Which of 16 crystals that contain indium has a band gap of 1.14 eV, within 0.10 eV, is examined here with MS2 in GPAW, the band gap being calculated for one candidate at a time. The geometries used here had been obtained beforehand by relaxation with r2SCAN.

The following table gives the mean atomic mass of every candidate, which is known in advance.

| candidate | structure | mean atomic mass (u) |
|---|---|---|
| GaInCu2W4O16 | C2 | 54.29 |
| Nb3In | Pm-3n | 98.38 |
| Y3InN4 | Cmmm | 54.70 |
| Ga2InSbAsP | Pmn2_1 | 80.32 |
| Y3InP4 | Pm-3m | 63.18 |
| Al5Ga3In4As6P6 | P1 | 59.95 |
| In2SbAs | P3m1 | 106.58 |
| GaInSe2 | R-3m | 85.62 |
| In2CdGeO6 | P-6m2 | 51.07 |
| InAgSe2 | I-42d | 95.16 |
| InCdS2Cl | P2/m | 65.36 |
| ScGa2InN4 | P4mm | 44.41 |
| ScInO3 | R32 | 41.55 |
| In3SbP2 | P3m1 | 88.03 |
| AlIn3As4 | P-43m | 83.89 |
| KInP2S7 | C2 | 40.03 |

The choice of candidates was guided by earlier results for crystals that contain indium, according to which those with a higher mean atomic mass mostly show a smaller band gap.

1. The search is begun with KInP2S7, giving 2.65 eV.
2. The value is too high, and Ga2InSbAsP, having a higher mean atomic mass of 80.32 u, is therefore examined. It gives 0.15 eV.
3. The last two results, joined by a straight line, indicate a mean atomic mass of approximately 64.37 u. The candidate closest to this, InCdS2Cl (65.36 u), gives 1.02 eV.
4. From a straight line through the last two points, the target is expected near a mean atomic mass of 63.30 u. Among those remaining, Y3InP4 (63.18 u) is nearest, and its calculation gives 0.00 eV.
5. The value for Y3InP4 does not follow the rule of thumb and lies further from the target. Other factors besides the mean atomic mass must therefore play a role, and the search goes on. To raise the result, a crystal with a lower mean atomic mass is selected: ScInO3 (41.55 u). Its calculation yields 3.14 eV.
6. A linear estimate from the two most recent results suggests a mean atomic mass of roughly 55.33 u. The closest candidate left is Y3InN4, at 54.70 u, which yields 1.16 eV.

This crystal is therefore the one that was sought, and the search was concluded after six runs.